**Searching films that contain phosphorus for a given electron affinity**

Which of 10 films that contain phosphorus has an electron affinity of 4.39 eV, within 0.03 eV? To answer this, the candidates are calculated one at a time with LDA in GPAW 26.7.0. These calculations start from structures relaxed with PBE.

For each candidate, the band gap is already known from earlier calculations. The following table gives these values.

```
candidate         crystal structure                    film  band gap (eV)
Ga5As3P2(110)                     –  10 Å, P at the surface          0.791
Al6As5P(10-10)                 P31m                  18.1 Å          1.427
Al5P4N(100)                    Imm2                   7.5 Å          1.421
BeGeAsP(11-20)                  R3m                   3.8 Å          1.132
AlInP2(11-20)                   R3m                   8.1 Å          1.452
Al4GaAsP4(010)                   Cm                   5.9 Å          0.378
Al2Ga3As3P2(100)               Imm2                   6.0 Å          0.399
GaAlP2(11-20)                  P3m1                   9.7 Å          1.604
Al2GaP3(100)                  I-4m2                   7.8 Å          1.290
ZnP2(001)                    P2_1/c                  11.2 Å          0.325
```

Among films that contain phosphorus, the band gap and the electron affinity mostly move in opposite directions. So a larger band gap points to a smaller electron affinity. This guides the next choice.

1. First, Al4GaAsP4(010) is calculated. The result is 5.31 eV.
2. This is too high. So the next candidate should have a larger band gap. It is AlInP2(11-20), with a band gap of 1.452 eV. It gives 4.19 eV.
3. A linear estimate from the last two results places the target near a band gap of 1.260 eV. The closest remaining candidate is Al2GaP3(100) (1.290 eV). It gives 4.52 eV.
4. By a linear estimate, the target needs a band gap of about 1.354 eV. Among the remaining crystals, Al5P4N(100) is closest (1.421 eV). It gives 4.40 eV.

This is the crystal that was looked for. The search ends here.